Which biaxial strain in the (110) plane brings the mean nearest-neighbour distance of SrCaCu2O4 (P4/mmm) to 2.0874 Å, within 0.0010 Å? PET-OMat-S calculations in UPET give the answer. We can run at -3, -2, -1 and 0 % only.

A first run at -2 % yields 2.0943 Å.

Stretching a crystal usually moves its atoms apart. With the current value too high, the next setting is -3 %, which yields 2.0871 Å.

This meets the target of 2.0874 Å within tolerance, and no further runs are needed.